For NbWCN (Pmma), we search for the biaxial strain in the (001) plane that gives a volume per atom of 9.73 Å³ within 0.03 Å³. The calculations use PBEsol in VASP. Calculations are possible at -4.5, -3, -1.5 and 0 % and at no intermediate or further settings.

The first run, at -1.5 %, gives 10.12 Å³.
The value so far is too high. Since stretching a crystal usually gives it more volume, the next run moves to -3 %, which gives 9.92 Å³.
The last two runs, joined by a straight line, point to about -4.4 %. At -4.5 %, the nearest available setting, the result is 9.72 Å³.
The value falls within the tolerance, and the search concludes here.

The runs described so far appear in the following table in the order of their completion.

| strain (%) | volume per atom (Å³) |
|---|---|
| -1.5 | 10.12 |
| -3 | 9.92 |
| -4.5 | 9.72 |